# Volume per atom of Ti2Cr2CuAgS8 (Imm2) as a function of strain along [100] under uniaxial stress

We asked at which strain along [100] under uniaxial stress the volume per atom of Ti2Cr2CuAgS8 (Imm2) reaches 18.61 Å³, to within 0.01 Å³, and answered this with CHGNet 0.3.0 calculations in the chgnet package. Only the settings 0, +1, +2 and +3 % are accessible in these calculations.

Starting at 0 %, we obtain 18.47 Å³. At this point the value is too low. It is known that stretching a crystal usually gives it more volume. Following this, we chose +2 %, which gives 18.58 Å³. A straight line through the last two runs reaches the target at about +2.5 %. The nearest available setting is +3 %, which gives 18.63 Å³. The search ends without a setting that satisfies the tolerance. Although the target of 18.61 Å³ falls between the results at +2 % and +3 %, both miss it by more than the tolerance. The nearer result is that of +3 %, at 18.63 Å³, and interpolating linearly gives about +2.6 %.